This section finds the shear strain between [1-100] and [0001] giving BN (P6_3/mmc) a minimum direct gap of 5.172 eV, within 0.001 eV, using r2SCAN+rVV10 calculations in VASP. Calculations are available only at 0, +1.5, +3 and +4.5 %.

The first run, at +3 %, gives 5.160 eV. The value is below the target, and the direction of change is not yet known. A second run at +4.5 % gives 5.083 eV. The previous change increased the deviation. A run at 0 %, in the opposite direction, gives 5.175 eV. The target lies between the results at 0 % and +3 %. The next run, at +1.5 %, gives 5.172 eV. That lies within the tolerance, so no further runs are made.